We looked for the strain along [010] under uniaxial stress at which VMnSi2 (P2_1) has a volume per atom of 12.281 Å³, to within 0.010 Å³, using MACE-MPA-0 in MACE. Calculations could be set up at -3.6, -2.4, -1.2 and 0 % and at no other settings.

Starting at 0 %, we obtained 12.500 Å³. Because stretching a crystal usually gives it more volume and the last result was too high, the next setting followed directly: -2.4 %. Its run gave 12.354 Å³.

From a linear estimate through the last two runs, the target lay at about -3.6 %. We ran the nearest available setting, -3.6 %, and got 12.285 Å³. With that, the target was met and the search was closed.

The following table lists the runs in the order in which they were done.

| strain (%) | volume per atom (Å³) |
|---|---|
| 0 | 12.500 |
| -2.4 | 12.354 |
| -3.6 | 12.285 |